For SiS2 (Ibam), the strain along [010] under uniaxial stress giving a volume per atom of 23.638 Å³ within 0.005 Å³ is sought through PBE+D3(BJ) calculations in VASP. We considered exclusively the values -2.25, -1.5, -0.75 and 0 %.

A first calculation at 0 % returns 23.670 Å³. The value so far is too high. Since stretching a crystal usually gives it more volume, the next run uses -0.75 % and gives 23.635 Å³. Agreement with the target of 23.638 Å³ is within the tolerance, which concludes the search after two runs.